Selecting a crystal from crystals that contain gallium by its elastic constant C44

This section asks which of 11 crystals that contain gallium reaches an elastic constant C44 of 13.3 GPa, to within 2.0 GPa. Candidates are calculated one by one with SevenNet-l3i5 in SevenNet 0.13.0.

Earlier calculations provide the formation energy of the candidates. The following table summarises them.

| candidate | formation energy (eV/atom) |
|---|---|
| ScAlGaInS6 (R3) | −0.961 |
| Ga5SbAs3P (R3m) | −0.297 |
| ScGaN2 (P4/mmm) | −0.962 |
| AlGaIn2Sb4 (R3m) | −0.118 |
| Ga2InSbAs2 (P3m1) | −0.225 |
| ScGaCu2O4 (P-3m1) | −1.832 |
| GaRu6Sn (P-6m2) | 0.101 |
| Lu2GaInO6 (R3) | −2.635 |
| MgGaHC (P4/mmm) | 0.406 |
| TaGa2Ni (I4/mmm) | −0.073 |
| AlGa3In2N6 (P3m1) | −0.396 |

Earlier results for crystals that contain gallium point to a relation between formation energy and elastic constant C44. A higher formation energy mostly comes with a lower elastic constant C44. The search is guided by this relation.

The search starts with ScGaN2, which gives 127.7 GPa. The result is above the target. The next candidate, GaRu6Sn, has a higher formation energy of 0.101 eV/atom and gives 11.0 GPa. Line through the last two results: formation energy ≈ 0.080 eV/atom. Nearest candidate left is TaGa2Ni at −0.073 eV/atom. It gives 13.6 GPa. The target was 13.3 GPa, and this result lies within the tolerance. This crystal is therefore the one that was sought.